# Searching crystals of three elements for a chosen volume per atom

Among 11 crystals of three elements, we look for a volume per atom of 18.348 Å³, within 0.800 Å³. Calculations with PBEsol in GPAW 26.7.0 handle one candidate at a time. Each candidate comes with a known mean atomic mass:

| candidate | structure | mean atomic mass (u) |
|---|---|---|
| Ag2HgI4 | P-42m | 131.99 |
| TaPO5 | P4/nmm | 41.70 |
| AlGa2Bi3 | I-4m2 | 132.23 |
| InCuO2 | R-3m | 52.59 |
| ZrHf3N4 | Pm-3m | 85.34 |
| MgPbP2 | I-42d | 73.36 |
| NbWO5 | Amm2 | 50.96 |
| GeSn4C3 | P3m1 | 72.94 |
| Fe3Mo3Sn2 | Amm2 | 86.60 |
| TiMo3N4 | P2/m | 48.97 |
| WSi3O8 | C2 | 33.01 |

Among crystals of three elements, a higher mean atomic mass usually goes with a larger volume per atom. The search uses this as a guide. The search opens with NbWO5. Its volume per atom is 13.367 Å³. The result is too low. The next pick is GeSn4C3, with a higher mean atomic mass of 72.94 u. It returns 18.463 Å³. This crystal matches 18.348 Å³ closely enough. The search is over.